This experiment determines, with PBEsol in the unnamed code, the biaxial strain in the (001) plane at which Hf3Ta3BC5 (Cm) has a density within 0.03 g/cm³ of 13.69 g/cm³. The available settings are limited to -1.6, -0.8, 0, +0.8 and +1.6 %, and each run uses one of these.

Starting at +0.8 %, the calculation yields 13.45 g/cm³. The current result is too low. It is known that stretching a crystal usually lowers its density, so the search moves to 0 %, where the value is 13.60 g/cm³.

Drawing a straight line through the two latest results puts the target near -0.48 %, so the next run is at -0.8 %. It gives 13.75 g/cm³. The search ends without a match. Settings -0.8 % and 0 % are adjacent, and their results bracket the target of 13.69 g/cm³, yet both fall outside the tolerance. The closest is -0.8 %, giving 13.75 g/cm³. Linear interpolation between them places the target at about -0.48 %.